At what biaxial strain in its plane does the ionisation energy of WMoSe4 (single layer) equal 5.270 eV to within 0.009 eV? This is determined by PBEsol calculations in VASP. Runs can be performed at 0, +1, +2 and +3 %, and at no other setting.

A first calculation at 0 % returns 5.250 eV.

With +2 %, the next run gives 5.343 eV. This setting was chosen because the first run, made at the outermost available setting, gave a value below the target, which leaves settings on one side only.

The target lies between the results at 0 % and +2 %, so the next run is at +1 %, between the two. It gives 5.295 eV.

The search ends without a setting within the tolerance. The neighbouring settings 0 % and +1 % give results on either side of 5.270 eV. The nearest result is that of 0 %, 5.250 eV. A straight line between the two results gives the target at approximately +0.4 %.